### Finding a target density among crystals of space group Pm-3

Among 14 crystals of space group Pm-3, we look for one that reaches a density of 10.05 g/cm³, within 0.50 g/cm³, calculating each candidate with PBEsol in VASP.

Each candidate comes with a known mean atomic mass, as listed below:

```
candidate  mean atomic mass (u)
Ti6AlNi                      47
Nb6InCd                      98
AlPtW6                      166
Nb6AlP                       77
Nb6AlSb                      88
Hf6AlSn                     152
Nb6CoCu                      85
V6NiGe                       55
Nb6AlAu                      98
Ta6CuAu                     168
Nb6AlAs                      82
Nb6AlBi                      99
Al7Mo                        36
V6SiGe                       51
```

Among crystals of space group Pm-3, a higher mean atomic mass mostly goes with a higher density, as earlier results show. The search uses this to choose its candidates.

A first calculation for V6NiGe yields 7.16 g/cm³.

Since the value is too low, we choose Nb6CoCu, with a higher mean atomic mass of 85 u. The calculation gives 8.84 g/cm³.

A straight line through the last two results puts the target at a mean atomic mass of about 107 u. Among the crystals left, Nb6AlBi comes nearest with 99 u, and it gives 9.21 g/cm³.

A higher mean atomic mass should raise the value, so we try Hf6AlSn (152 u) and find 12.34 g/cm³.

The results collected so far and the rule behind the search point to a mean atomic mass between 99 u and 152 u. The untried candidates do not reach into this window, so the search closes without a find. Of the crystals computed, Nb6AlBi comes closest, with 9.21 g/cm³.